To find out at which pressure the density of HfMoCN (P-6) equals 10.67 g/cm³ to within 0.02 g/cm³, a series of MACE-MPA-0 calculations was run in MACE 0.3.16. Only the settings 0, 4, 8 and 12 GPa were available for the runs.

A first run was made at 0 GPa and gave 10.49 g/cm³.

It is known that pressure raises the density. As the current value was too low, this pointed towards 4 GPa, and that run returned 10.66 g/cm³.

Since this result lies within the tolerance, the search was complete after two runs.